The question is which biaxial strain in the (0001) plane brings the volume per atom of ZnCd4Se2S3 (R3m) to 25.7 Å³, within 0.1 Å³. Calculations with Stillinger-Weber in LAMMPS answer it. The set of possible settings is limited to 0, +0.8, +1.6 and +2.4 %.

First setting: 0 %. Result: 24.9 Å³.

The value so far is too low. It is known that stretching a crystal usually gives it more volume. This points to +1.6 %. The run there gave 25.4 Å³.

A straight line through the last two results points to roughly +2.56 %. The next run uses +2.4 %, the nearest setting. It yields 25.7 Å³.

The result lies within the tolerance. No further runs are needed.